### Locating the share of Cl replaced by Br at which CsCdCl3 (cubic perovskite) reaches a target effective electron mass

Calculations with PBEsol in GPAW 26.7.0 determine the share of Cl replaced by Br at which CsCdCl3 (cubic perovskite) has an effective electron mass of 0.165 mₑ, to within 0.004 mₑ. Runs are available only at 0, 33.3, 66.7, 83.3 and 100 %.

The first run, at 0 %, gives 0.241 mₑ. Run one sat at the edge of the available settings and came out too high. With one side left to search, 66.7 % is next. Result: 0.178 mₑ.

By a linear estimate the target lies at about 80 %. The next run is at the nearest available setting, 83.3 %: 0.158 mₑ. Result: no suitable setting. The target, 0.165 mₑ, is bracketed by 66.7 % and 83.3 %, which are adjacent among the available settings. Neither is within tolerance. The nearest value, 0.158 mₑ, comes from 83.3 %. Interpolating linearly gives about 77 %.